## Looking through crystals of space group C2 for a given maximum zone-centre phonon frequency without LO shift

Out of 12 crystals of space group C2, we look for one with a maximum zone-centre phonon frequency without LO shift of 571.1 cm⁻¹, within 20.0 cm⁻¹, and compute the maximum zone-centre phonon frequency without LO shift one candidate at a time with GFN1-xTB in tblite.

Earlier calculations tell us the mean nearest-neighbour distance of all the candidates. Let us write them down.

```
candidate   mean nearest-neighbour distance (Å)
AlB5P3N3                                  1.614
Si3Ge5Sn2                                 2.478
SiGe4Sn                                   2.481
In5As2P3                                  2.590
In2AsP                                    2.593
Al5Ga2As7                                 2.427
B5As2P3                                   1.993
Al2GaIn2P5                                2.417
HfTi5C2N2                                 2.050
Ga2AsP                                    2.457
ZrTi5C2N2                                 2.049
Si5SnC6                                   1.929
```

We lean on a trend from earlier results. In crystals of space group C2, the ones with a larger mean nearest-neighbour distance mostly show a lower maximum zone-centre phonon frequency without LO shift, and that tells us where to look.

The first candidate is In5As2P3, which gives 342.5 cm⁻¹. The result is below the target, so we go for a smaller mean nearest-neighbour distance. With Al2GaIn2P5, at 2.417 Å, we get 400.4 cm⁻¹. A straight line through the last two results puts the target at a mean nearest-neighbour distance of about 1.907 Å. Of the crystals left, Si5SnC6 comes nearest, at 1.929 Å, and gives 779.6 cm⁻¹. The result is above the target, so we go for a larger mean nearest-neighbour distance. With HfTi5C2N2, at 2.050 Å, we get 524.2 cm⁻¹. We take a linear estimate through the last two results: a mean nearest-neighbour distance of about 2.028 Å. The best match left is ZrTi5C2N2, at 2.049 Å, which gives 557.5 cm⁻¹. So this is the crystal we are looking for, and we stop after five runs.